Si6SnC7 (R3m): adjusting strain along [1-100] under uniaxial stress to reach a wanted mean nearest-neighbour distance

We want to find the strain along [1-100] under uniaxial stress at which Si6SnC7 (R3m) has a mean nearest-neighbour distance of 1.8989 Å, within 0.0005 Å. The runs are done with PBEsol, using VASP 6.6.1. It is worth stating the constraint explicitly: the only settings available for runs are -3, -1.5, 0, +1.5 and +3 %.

The first run, at 0 %, gives 1.8970 Å. The value so far is too low. Since stretching a crystal usually moves its atoms apart, the next setting should lie on the side this indicates, and so we take +1.5 %, which gives 1.8986 Å. That meets the tolerance, and we can stop after two runs.